For Mg3B2O6 (Pnnm), the biaxial strain in the (010) plane is varied until the mean nearest-neighbour distance comes to 1.558 Å within 0.001 Å, with each run calculated by PET-MAD-S 1.6 in UPET. Runs are possible only at the following settings: -1.5, -0.75, 0, +0.75 and +1.5 %.

Starting at 0 %, the calculation gives 1.565 Å.

At present the value is too high. Physics tells us that stretching a crystal usually moves its atoms apart, so -1.5 % comes next. Its result is 1.558 Å. With this result inside the tolerance, no further runs are needed.